Crystals of space group Fmm2 that contain sulfur: locating a crystal by its Young's modulus

Calculations with PET-MAD-S 1.6 in UPET, done one candidate at a time, were used to find which of 10 crystals of space group Fmm2 that contain sulfur has a Young's modulus of 70.21 GPa, within 2.00 GPa.

Earlier calculations give the following volumes per atom for the candidates:

```
candidate     volume per atom (Å³)
TiZnCu2Se2S2                  20.3
Ag2HgSnTe2S2                  29.1
TiAg4Se2S2                    23.5
Cu2HgSiSe2S2                  20.9
Na2HgSnTe2S2                  32.4
Pb2SeS3                       24.8
Mg2Ge2SeC2S                   17.4
Zn2AlAgSe2S2                  22.0
ZnCu2PbSe2S2                  22.3
ZnCu2SnSe2S2                  21.5
```

The choice is guided by earlier results for crystals of space group Fmm2 that contain sulfur, where a larger volume per atom mostly came with a lower Young's modulus.

Starting with Na2HgSnTe2S2, the Young's modulus comes out as 18.55 GPa. Below target, so the next candidate has a smaller volume per atom: TiAg4Se2S2 at 23.5 Å³. It gives 33.12 GPa. Too low. Moving to a smaller volume per atom, I ran Mg2Ge2SeC2S (volume per atom 17.4 Å³) and got 115.85 GPa. A straight line through the last two results puts the target at a volume per atom of about 20.8 Å³. The closest remaining candidate is Cu2HgSiSe2S2 (20.9 Å³), which gives 69.06 GPa. That is close enough to 70.21 GPa to be within the tolerance, so this crystal is the one sought.